**Finding a target minimum direct gap among crystals of space group P3m1**

Which of 14 crystals of space group P3m1 has a minimum direct gap of 1.7 eV, within 0.2 eV? We calculate the minimum direct gap one candidate at a time with G0W0@PBE in VASP 6.6.1. A relaxation with r2SCAN provides the crystal structures used here.

The mean atomic mass is known beforehand for every candidate, as the table shows.

| candidate | mean atomic mass (u) |
|---|---|
| AlB2PN2 | 17.93 |
| ScGa2BN4 | 31.41 |
| AlB2As2P | 38.24 |
| LaAlO3 | 42.78 |
| Ga2InP3 | 57.86 |
| Al2SbP | 51.67 |
| Al3SbAs2 | 58.76 |
| SiC | 20.05 |
| AlB5N6 | 13.76 |
| ScAlBN3 | 20.79 |
| GeC | 42.32 |
| CsMgBiH6 | 41.36 |
| SnC | 65.36 |
| Ga3AsN4 | 42.51 |

We let earlier results guide the choice: for crystals of space group P3m1, the minimum direct gap is mostly smaller where the mean atomic mass is higher.

A first calculation for AlB2PN2 yields 2.4 eV. That is too high, so we take a crystal with a higher mean atomic mass: ScAlBN3, with 20.79 u. It gives 4.0 eV. ScAlBN3 goes against the rule of thumb and moves away from the target. The mean atomic mass alone does not decide, and we go on. Since the value is too high, we choose LaAlO3, with a higher mean atomic mass of 42.78 u, and obtain 4.1 eV. With LaAlO3, the value moves the wrong way, which shows that the mean atomic mass is not the only factor. We keep searching. We need a higher mean atomic mass and take SnC, with 65.36 u. It returns 1.3 eV. A straight line through the last two results places the target at a mean atomic mass of about 62.13 u. Among the remaining candidates, Al3SbAs2 comes nearest, with 58.76 u, and gives 1.6 eV. That matches the target 1.7 eV within the tolerance, and the search stops at this crystal after five runs.